Using r2SCAN in VASP, the substitution energy is calculated for candidates from 14 point defects in crystals that contain oxygen in turn until one lies within 0.30 eV of 8.15 eV. The following values of the change in volume per atom come from earlier calculations on the candidates.

| candidate | crystal structure | defect | change in volume (%) |
|---|---|---|---|
| MgZnO2 | P3m1 | Ga-doped, cell of 36 atoms | 0.8 |
| La2O3 | P-3m1 | Si-doped, cell of 30 atoms | 4.9 |
| La2YAlO6 | R-3 | Ca-doped, cell of 40 atoms | 0.1 |
| Sr2MnO4 | I4/mmm | Fe-doped, cell of 28 atoms | 0.8 |
| Ba2SrTi3O9 | Amm2 | Sc-doped, cell of 30 atoms | 1.7 |
| Zr3GeO8 | I-42m | Lu-doped, cell of 24 atoms | 1.7 |
| LaCrO3 | R-3c | Ba-doped, cell of 40 atoms | 0.1 |
| LiNbO3 | R3c | Sn-doped, cell of 40 atoms | 4.9 |
| Sr2ZrTiO6 | I4/m | Ca-doped, cell of 30 atoms | −0.9 |
| ScTaO4 | P2/c | Pb-doped, cell of 24 atoms | 3.6 |
| LuYTa2O8 | C2 | Nb-doped, cell of 24 atoms | 0.0 |
| Na2MoO4 | spinel | V-doped, cell of 28 atoms | −0.8 |
| YBiO4 | I4_1/amd | Lu-doped, cell of 24 atoms | −0.9 |
| Ag5Pb2O6 | P-31m | C-doped, cell of 26 atoms | −0.7 |

In earlier results for point defects in crystals that contain oxygen, the change in volume per atom and the substitution energy mostly rise together: a larger change in volume per atom comes with a higher substitution energy. This is used to select candidates.

The first candidate is Ca-doped La2YAlO6, with a substitution energy of 4.03 eV. The value falls short of the target, so the search moves to a larger change in volume per atom. Pb-doped ScTaO4, at 3.6 %, gives 8.09 eV. This crystal meets the target, which ends the search.